**Search among crystals that contain lanthanum for a given effective electron mass**

Which of 13 crystals that contain lanthanum has an effective electron mass of 1.225 mₑ, within 0.040 mₑ? Runs with LDA in VASP test one candidate at a time.

Table: band gap for each candidate, from earlier calculations.

| candidate | structure | band gap (eV) |
|---|---|---|
| LaAlO3 | cubic perovskite | 3.5 |
| LaScAl2O6 | Imm2 | 3.7 |
| La2Si3O9 | P6_3/m | 4.4 |
| LaSc2BiO6 | P-3m1 | 1.4 |
| La2ScAlO6 | P-6m2 | 3.1 |
| LaLuAl2O6 | Imm2 | 4.4 |
| La2Ag2Ge3O10 | I4/mmm | 0.4 |
| LaMgScO4 | I4mm | 2.7 |
| LaLuAl2O6 | P-3m1 | 3.6 |
| LaScAl2O6 | P4/mmm | 2.0 |
| NaLaSn2O6 | Pmm2 | 1.9 |
| LaMgAlO4 | I4mm | 2.6 |
| La2GaInO6 | R-3 | 3.6 |

The choice uses a trend seen before in crystals that contain lanthanum. Crystals of this kind with a larger band gap mostly have a larger effective electron mass.

Start with LaMgScO4. The run gives 0.608 mₑ. The last result is too low, so the search moves to a larger band gap. La2Si3O9 (4.4 eV) gives 1.216 mₑ. This crystal is the one sought. The search ends.